I searched for the biaxial strain in the plane normal to [001] at which the calculated minimum direct gap of SiC (wurtzite) equals 3.45 eV within 0.03 eV. All runs used PBE in the unnamed plane-wave code. Only a fixed set of settings could be run, namely -0.98, 0, +1.89 and +3.46 %.

The first run, at 0 %, gave 3.95 eV. Too high a value and no indication of direction led to a second run, at +3.46 %, which yielded 3.44 eV.

The result meets the target of 3.45 eV within the tolerance, which ended the search after two runs. Between the runs, the value of 3.45 eV would be met exactly at roughly +3.392 %.